At which uniaxial strain along z does the volume per atom of Mg2Ge (antifluorite) come to 22.28 Å³, within 0.04 Å³? This is determined by calculations with PBE in the unnamed plane-wave code. Runs can only be made at the following settings: -3, -2.5, -2, -1.5, -1, 0, +1, +1.5, +2, +2.5 and +3 %.

Starting at −2.5 %, the result is 21.51 Å³. The result so far is too low, and stretching a crystal usually gives it more volume. On that basis the search continues with −2 %, which returns 21.62 Å³. A straight line through the last two runs reaches the target at about +1.00 %. The nearest available setting, +1 %, gives 22.28 Å³. The search ends here, since the result is close enough to the target. Total: three runs.